The aim here is to find the strain along [100] under uniaxial stress at which the volume per atom of Sn4PbSe5 (I4/mmm) reaches 26.70 Å³, within 0.01 Å³. The calculations use PBEsol in VASP. Calculations were possible only at 0, +0.75, +1.5 and +2.25 %.

Our first run is at +2.25 %, and it comes out at 26.86 Å³.

The value so far is too high. Since stretching a crystal usually gives it more volume, the next setting should lie on the side that corrects this, so we try +1.5 %, which gives 26.81 Å³.

From the last two runs, a linear estimate gives about -0.15 %. We take the nearest available setting, 0 %, and obtain 26.70 Å³.

With this result inside the tolerance, we can stop the search.